The question is which of 14 sheets that contain platinum has an ionisation energy of 7.369 eV, within 0.080 eV. I calculate the ionisation energy with PBE+D3(BJ) in VASP 6.6.1, one candidate at a time. The candidates and their mean nearest-neighbour distances, taken from earlier calculations, are listed below.

| candidate | form | mean nearest-neighbour distance (Å) |
|---|---|---|
| PdPtS4 | 2 layers | 2.3831 |
| NiPtO4 | single layer | 1.9282 |
| Pt2Se3S | single layer | 2.4578 |
| HfPt3Se8 | single layer | 2.5358 |
| PtO2 | turned 180°, O over a deeper O | 2.0458 |
| PtSeS | 3 layers | 2.4315 |
| HfPtSe4 | single layer | 2.5737 |
| Pt5Se8S2 | 2 layers | 2.4743 |
| Pt3SnS8 | single layer | 2.4098 |
| PtSnS4 | 3 layers | 2.4271 |
| HfPtS4 | 2 layers | 2.4259 |
| Zr2PtSnS8 | 2 layers | 2.4659 |
| Pt3SnSe6S2 | single layer | 2.4799 |
| Pt4SnSe10 | single layer | 2.5289 |

Earlier results for sheets that contain platinum show that those with a larger mean nearest-neighbour distance mostly have a lower ionisation energy. This relation guides the choice among the candidates.

Starting with PtO2, I obtain an ionisation energy of 6.990 eV. Below the target, so next comes NiPtO4, whose mean nearest-neighbour distance is smaller at 1.9282 Å. It gives 7.336 eV. That is within tolerance of the target, so this is the crystal the search was for.